Search among 12 crystals of space group I-4m2 that contain carbon for a density of 8.6 g/cm³, within 0.4 g/cm³. Each candidate is calculated separately with PBEsol, using VASP.

The table below gives the known mean atomic mass of each candidate.

| candidate | mean atomic mass (u) |
|---|---|
| VWC | 82.26 |
| HfVCN | 63.86 |
| Si5Ge2C3 | 32.17 |
| Hf4CN2 | 107.71 |
| Ti2V2CN | 37.27 |
| TiNbCN | 41.70 |
| Zr2NbGe2C | 72.10 |
| Si5C | 25.41 |
| Si7C3 | 23.26 |
| GePb3C2 | 119.71 |
| W2Ge3C5 | 64.56 |
| Ti4AsC | 46.40 |

Earlier results for crystals of space group I-4m2 that contain carbon show that those with a higher mean atomic mass mostly have a higher density. This guides the choice of the next candidate. We start with Hf4CN2. The result is 13.5 g/cm³. Since the value exceeds the target, we move to a lower mean atomic mass and take W2Ge3C5, whose mean atomic mass is 64.56 u. The result is 8.7 g/cm³. This is the crystal that was looked for. The search took two runs.